A target minimum direct gap among crystals that contain magnesium

This section looks for a crystal among 10 crystals that contain magnesium whose minimum direct gap is 2.2 eV, within 0.2 eV. Candidates are calculated one after another with WC in ABINIT. These calculations start from structures that had already been relaxed with PBEsol. Known values of mean atomic mass for all candidates are listed here.

| candidate | structure | mean atomic mass (u) |
|---|---|---|
| MgHg2S3 | P3m1 | 86.9 |
| MgCdS2 | R-3m | 50.2 |
| MgCd2Te3 | P3m1 | 105.3 |
| RbLiMgF4 | P4/mmm | 27.5 |
| Li6MgI8 | Fm-3m | 72.1 |
| MgAl2O4 | spinel | 20.3 |
| Mg3AsH3 | Pm-3m | 21.6 |
| MgSiP2 | I-42d | 28.6 |
| MgHgS2 | R-3m | 72.3 |
| MgAl2C2 | P-3m1 | 20.5 |

The choice of candidates follows a pattern seen in earlier results for crystals that contain magnesium: a higher mean atomic mass mostly comes with a smaller minimum direct gap.

First in line is MgCd2Te3, with a minimum direct gap of 1.0 eV. Since the value is below the target, a candidate with a lower mean atomic mass is chosen: MgHg2S3, at 86.9 u. Its result is 0.2 eV. Contrary to the rule of thumb, MgHg2S3 took the value further from the target. Clearly mean atomic mass does not decide everything, and the search continues. Since the value is below the target, a candidate with a lower mean atomic mass is chosen: Li6MgI8, at 72.1 u. Its result is 3.4 eV. A linear estimate from the last two results gives a mean atomic mass of about 77.6 u. With 72.3 u, MgHgS2 is the closest of the remaining crystals, and it yields 2.0 eV. Here the search is complete. This is the crystal that matches 2.2 eV.